TiO2 (P4_2/mnm): setting the mean nearest-neighbour distance through the choice of strain along [001] under uniaxial stress

Which strain along [001] under uniaxial stress brings the mean nearest-neighbour distance of TiO2 (P4_2/mnm) to 1.9300 Å, within 0.0004 Å? Calculations with Buckingham in LAMMPS 22 Jul 2025 can answer this. Calculations can only be run at the following settings: -2, -1, 0, +1 and +2 %.

At 0 %, the calculation gives 1.9271 Å. The value is below the target. Since one point does not indicate the direction, I tried -1 % next, which gave 1.9292 Å. Since the previous step helped but did not suffice, -2 % was tried next and gave 1.9310 Å. Neither -2 % nor -1 % gives a result within the tolerance, although the target of 1.9300 Å lies between their results and the two are neighbouring settings. The search therefore ends with no match. The better of the two is -1 %, at 1.9292 Å, and a straight line between the results would meet the target near -1.4 %.